The search covers 15 crystals that contain platinum, looking for a net spin moment per atom of 0.64 μB within 0.05 μB. I calculated the net spin moment per atom for one candidate at a time, with r2SCAN in VASP 6.6.1. The crystal structures themselves had been relaxed beforehand with a different method, PBEsol.

The table below lists the density of states near the Fermi level for each candidate, as known from earlier calculations.

| candidate | DOS within 0.2 eV of the Fermi level (states/eV per atom) |
|---|---|
| CoNiPt4Ru2 (R-3m) | 1.1 |
| MnFeNi5Pt (P4/mmm) | 0.5 |
| Fe3Co3Pt2 (Pmmm) | 0.7 |
| NiPt (WC type) | 1.2 |
| FeNi4Pt (P3m1) | 1.1 |
| CoPt2 (I4/mmm) | 0.7 |
| CoPdPtRu (Pmmm) | 0.9 |
| CoNiPtRu (Pmm2) | 1.0 |
| CoPt (CsCl type) | 0.8 |
| MnFe5Co2NiPt (Pm) | 0.6 |
| FeNi2Pt (R-3m) | 1.0 |
| Co5CuPt2 (P3m1) | 0.8 |
| MnAlPt2 (Heusler) | 0.4 |
| Fe3Co3PtW (P-4m2) | 0.6 |
| Fe2Ni3Pt3 (P-4m2) | 0.6 |

Among crystals that contain platinum, a higher density of states near the Fermi level has mostly gone with a smaller net spin moment per atom in earlier results. I used that to guide the choice.

The search begins with FeNi2Pt. Its net spin moment per atom is 1.15 μB.

This is more than the target, which points toward a higher density of states near the Fermi level. NiPt, with 1.2 states/eV per atom, gives 0.57 μB.

This is less than the target, which points toward a lower density of states near the Fermi level. CoNiPt4Ru2, with 1.1 states/eV per atom, gives 0.64 μB.

This crystal is the answer, since its result is within the tolerance of the target.